**Search over biaxial strain in the (0001) plane for a set volume per atom of AlN (wurtzite)**

The question is which biaxial strain in the (0001) plane brings the volume per atom of AlN (wurtzite) to 10.20 Å³, within 0.02 Å³. Calculations with PET-MAD-S 1.6+D3(BJ) in UPET answer it. The set of possible settings is limited to -2.25, -1.5, -0.75 and 0 %.

First setting: 0 %. Result: 10.30 Å³. The value so far is too high. It is known that stretching a crystal usually gives it more volume. This points to −1.5 %. The run there gave 10.08 Å³. A straight line through the last two results points to roughly −0.68 %. The next run uses −0.75 %, the nearest setting. It yields 10.19 Å³. The value falls inside the tolerance. The search took three runs in all.

Run log, in order of execution:

| strain (%) | volume per atom (Å³) |
|---|---|
| 0 | 10.30 |
| −1.5 | 10.08 |
| −0.75 | 10.19 |